### Finding the biaxial strain in the (0001) plane that gives AlGa3O6 (R3) the wanted band gap

We seek the biaxial strain in the (0001) plane at which AlGa3O6 (R3) attains a band gap of 3.080 eV to within 0.040 eV, determining it through LDA calculations in GPAW 26.7.0. All crystals were first relaxed at the r2SCAN level, and these structures were then used throughout. In practice this question can only be addressed at 0, +1, +2 and +3 %, since these are the only settings at which runs are possible.

A calculation at 0 % provides the starting value of 3.371 eV. A value that is too high at the very end of the range leaves only the settings on one side to be tried, and the search accordingly moved to +2 %, where the result was 2.993 eV.

The target lies between the results at 0 % and +2 %, so the next run is made at +1 %, in between, and gives 3.193 eV. No available setting satisfies the target of 3.080 eV. The results for the adjacent settings +1 % and +2 % lie on either side of it without coming within the tolerance, and the nearer of them, +2 %, gives 2.993 eV. Interpolating linearly between the two suggests that the target would be reached at about +1.6 %.